# Search for the biaxial strain in the (110) plane that gives Ba2YNbO6 (Fm-3m) a target density

The question is at which biaxial strain in the (110) plane the density of Ba2YNbO6 (Fm-3m) reaches 5.89 g/cm³, within 0.01 g/cm³. Calculations with SevenNet-0 in SevenNet answer it. The set of accessible settings is limited to -1.5, -0.75, 0, +0.75 and +1.5 %.

The first run is made at 0 %. It gives 5.84 g/cm³. The last result was too low. It follows from physics that stretching a crystal usually lowers its density. The search accordingly proceeds to -0.75 %. The run gives 5.89 g/cm³. The tolerance is met. The search concludes with two runs in total.